Searching among crystals that contain indium for a chosen elastic constant C12

Calculations with SevenNet-l3i5 in SevenNet are used to identify which of 11 crystals that contain indium reaches an elastic constant C12 of 53.68 GPa, within 6.00 GPa. The candidates are treated one at a time.

The table below lists the candidates together with their mean nearest-neighbour distance, as obtained in earlier calculations.

| candidate | mean nearest-neighbour distance (Å) |
|---|---|
| ZnIn2SiO6 (R-3) | 1.9121 |
| Lu3GaInN5 (R3m) | 2.3137 |
| AlGa2InO6 (P-3m1) | 1.9814 |
| NaInO (P4/mmm) | 2.2860 |
| AlGa4InP6 (P3m1) | 2.4034 |
| GaInSb2 (P-4m2) | 2.7482 |
| AlInAu (half-Heusler) | 2.7701 |
| Al2InAsP2 (P3m1) | 2.4485 |
| GaInBi2 (P4_2/nmc) | 3.0718 |
| In2Pd (P4/mmm) | 2.8533 |
| HfIn2CdO6 (P-6m2) | 2.0929 |

For crystals that contain indium, earlier work suggests a general tendency: where the mean nearest-neighbour distance is larger, the elastic constant C12 is mostly lower. The search makes use of this.

1. The first candidate is Lu3GaInN5, whose elastic constant C12 comes out as 153.41 GPa.
2. The result exceeds the target, and the search turns to a larger mean nearest-neighbour distance. The choice is In2Pd, at 2.8533 Å, which yields 50.40 GPa.

The result identifies this crystal as the one sought, which concludes the search.